For Y2Sc3In3N8 (Pmm2), I searched for the share of In replaced by Al that brings the lattice parameter a to 3.1915 Å ± 0.0090 Å. All runs used PET-OMat-S in UPET. I can only run calculations at the following settings: 0, 33.3, 66.7 and 100 %.

The first run, at 33.3 %, gave 3.2447 Å. The value is above the target. To find the direction, I tried 100 %, which gave 3.1296 Å. A straight line through the last two runs reaches the target at about 64 %. The nearest available setting is 66.7 %, which gave 3.1854 Å. The result lies within the tolerance of the target, so no further runs are needed.